In search of the right biaxial strain in the (001) plane: the density of AlCu (C2/m)

At which biaxial strain in the (001) plane does the density of AlCu (C2/m) reach 5.27 g/cm³, within 0.01 g/cm³? Calculations with r2SCAN in VASP are used to answer this question. Within this study, a crystal can be computed at 0, +1, +2 and +3 % only.

An initial run is made at +1 %, and it gives 5.43 g/cm³.
It is well established that stretching a crystal usually lowers its density. As the current result was too high, the setting +2 % was the sensible next choice, and it returned 5.35 g/cm³.
On a linear estimate from the last two runs, the target lies near +3.0 %. The nearest setting on offer is +3 %, with a result of 5.27 g/cm³.
With this result inside the tolerance, the search is complete after three runs.